### Choosing from crystals that contain barium on the basis of bulk modulus

Which of 11 crystals that contain barium has a bulk modulus of 24.8 GPa, within 4.0 GPa? The bulk modulus is calculated for one candidate at a time with PET-MAD-S 1.6 in UPET.

The table below lists the mean nearest-neighbour distance for each candidate, taken from earlier calculations.

| candidate | mean nearest-neighbour distance (Å) |
|---|---|
| Ba2Ag2BiSb (P-3m1) | 3.1122 |
| BaSrSi4 (P2/m) | 2.6849 |
| Ba2ZrTiO6 (Fm-3m) | 2.1810 |
| BaSrCd4P4 (C2/m) | 2.7530 |
| Ba4CdHgSn2 (R-3m) | 3.6418 |
| BaSrLi2Br6 (P4/mmm) | 2.7700 |
| BaNa4S2Cl2 (P4/mmm) | 2.7837 |
| BaSrF4 (Pmn2_1) | 2.5168 |
| BaSrHf2Pt4Bi4 (R3m) | 2.8003 |
| Ba2Na2CS (P-6m2) | 2.8277 |
| Ba2HfPbO6 (P4/mmm) | 2.2709 |

In earlier results for crystals that contain barium, those with a larger mean nearest-neighbour distance have mostly shown a lower bulk modulus. The search makes use of this.

The first candidate is Ba2Ag2BiSb, with a bulk modulus of 37.6 GPa. The value lies above the target, so Ba4CdHgSn2, whose mean nearest-neighbour distance of 3.6418 Å is larger, is calculated next, giving 28.7 GPa. That result is within the tolerance, and this crystal is therefore the one sought.